Sought: the thickness of a film with (111) faces that brings the surface energy of Ru (fcc) to 2.471 J/m², within 0.002 J/m². Each run uses PET-OMAD-S in UPET. Only the settings 6.6, 11, 15.4 and 19.8 Å are available for calculation, and no values in between can be run.

First, 6.6 Å: the run gives 2.607 J/m².

The first run used the setting at one end of the range, and its result was too high. Only settings on one side remain, so the next run used 11 Å, which gave 2.486 J/m².

The step helped but fell short. Further on, at 15.4 Å, the result is 2.474 J/m².

That moved toward the target without reaching it, so the search goes on to 19.8 Å, which gives 2.470 J/m².

That result is within the tolerance, and the search stops after four runs.